## Biaxial strain in the (110) plane as a control on the phonon-limited resistivity at 300 K of GaRu (CsCl type)

For GaRu (CsCl type), we search for the biaxial strain in the (110) plane that yields a phonon-limited resistivity at 300 K of 11.85 μΩ cm within 0.20 μΩ cm, running PBEsol calculations in the unnamed plane-wave code. We restrict the runs to -1, 0, +1 and +2 %, and no intermediate settings are computed.

The first run, at 0 %, gives 11.23 μΩ cm.

The first value is too low, but the way up is not yet clear. A run at +1 % gives 12.35 μΩ cm.

Between the adjacent settings 0 % and +1 %, the result passes through 11.85 μΩ cm, but neither setting comes within the tolerance. Of the two, +1 % lies closer, giving 12.35 μΩ cm. Interpolating linearly, the target corresponds to roughly +0.6 %.